Finding the biaxial strain in the (0001) plane at which Co3Ni4Cu3 (P3m1) reaches a target maximum atomic spin moment

To find the biaxial strain in the (0001) plane at which the maximum atomic spin moment of Co3Ni4Cu3 (P3m1) is 1.745 μB, within 0.004 μB, I ran a series of calculations with PBEsol in the unnamed code. Runs are possible only at -3, -2, -1 and 0 %, so that is the set of settings to choose from.

At 0 %, the first calculation came out at 1.758 μB. Since the starting run sat at the extreme end of the range and its result was already too high, the search could only move the other way. I tried -1 % next and got 1.736 μB. No setting reached the target in the end. -1 % and 0 % are neighbours among the available settings, and 1.745 μB lies between their results, yet neither result falls within the tolerance. The closer of the two is -1 %, with 1.736 μB, and a straight line between them reaches the target at about -0.6 %.